Strain along [100] under uniaxial stress required for a target minimum direct gap in HfSnO4 (Cmmm)

The target is a minimum direct gap of 3.836 eV for HfSnO4 (Cmmm), within 0.010 eV, and the setting to be found is the strain along [100] under uniaxial stress. All runs use HSE06@PBE in GPAW 26.7.0. The structures used here come from an earlier relaxation with PBE. Runs are possible at 0, +1, +2 and +3 % and at no other setting.

Starting at 0 %, the calculation gives 3.909 eV. The starting setting sat at the edge of what is available, and the value it produced is too high. That leaves only settings on one side. Running +2 % next gives 3.769 eV. A straight line through the last two runs reaches the target at about +1.0 %. The nearest available setting is +1 %, which gives 3.840 eV. This meets the tolerance, and no further runs are needed.